Among 12 crystals of space group P4/mmm that contain sulfur, one with a volume per atom of 19.51 Å³, within 0.40 Å³, is to be found. Candidates are calculated one by one with PET-OMat-S in UPET.

The mean atomic mass is already known for every candidate, as listed below.

| candidate | mean atomic mass (u) |
|---|---|
| ScMn2CuS4 | 43 |
| Cd4Te2SeS | 102 |
| AlTlSeS | 86 |
| CsLaSn2S6 | 70 |
| MgZnSeS | 50 |
| AgBiS2 | 95 |
| Cu4As2S | 62 |
| Cd4Se3S | 90 |
| Ba2CeCrS6 | 66 |
| Na4Zn2CS2 | 33 |
| HgSnTeS | 120 |
| Pb2TeS | 144 |

Among crystals of space group P4/mmm that contain sulfur, a higher mean atomic mass mostly goes with a larger volume per atom, according to earlier results. This helps us choose the next candidate.

For the first candidate, Pb2TeS, we obtain a volume per atom of 31.54 Å³. The result is above the target. The next candidate should have a lower mean atomic mass, so we take Ba2CeCrS6 (66 u) and obtain 26.18 Å³. Since the value is too high, we look for a lower mean atomic mass. Na4Zn2CS2, at 33 u, gives 19.33 Å³. This is the crystal we were looking for, so the search ends after three runs.